We are looking among 10 crystals of space group P4/nmm that contain nickel for one with a mean nearest-neighbour distance of 2.5012 Å, give or take 0.0300 Å. Each candidate is calculated separately with r2SCAN in the unnamed code. The mean atomic mass of each candidate is already known and listed here.

| candidate | mean atomic mass (u) |
|---|---|
| TiNi | 53.3 |
| NiAg2Sn | 98.3 |
| CaNiGe | 57.1 |
| LuNiBC | 64.1 |
| NiPdGe | 79.2 |
| CoNiSi4 | 38.3 |
| LiNiBC | 22.1 |
| NbNiGe2 | 74.2 |
| NiRuGe | 77.5 |
| AlNiBN | 27.6 |

We can use what is known for crystals of space group P4/nmm that contain nickel. In earlier results, those with a higher mean atomic mass mostly had a larger mean nearest-neighbour distance, so that is how we pick.

For CaNiGe, the first candidate, the mean nearest-neighbour distance is 2.5942 Å. Too high, which points to a lower mean atomic mass. TiNi, at 53.3 u, gives 2.4805 Å. So this crystal is the one we were looking for.